I want to know at which pressure the lattice parameter c of Sc2BeP2S (P-6m2) comes to 9.869 Å, within 0.005 Å. To find out, I run PET-MAD-S 1.6+D3(BJ) calculations in UPET. The settings at which I am able to carry out runs are 0, 1.5, 3 and 6 GPa.

I begin at 0 GPa, which gives 9.902 Å.

My result is too high at this point. Since pressure usually shortens the lattice parameters, the next setting should be 3 GPa. It gives 9.846 Å.

Fitting a straight line through the two latest runs, I estimate 1.8 GPa. At 1.5 GPa, the closest setting available, the value is 9.872 Å.

This result lies within the tolerance of the target value, so no further run is needed.

The table below lists all the runs I have just described, in the order in which I made them.

| pressure (GPa) | c (Å) |
|---|---|
| 0 | 9.902 |
| 3 | 9.846 |
| 1.5 | 9.872 |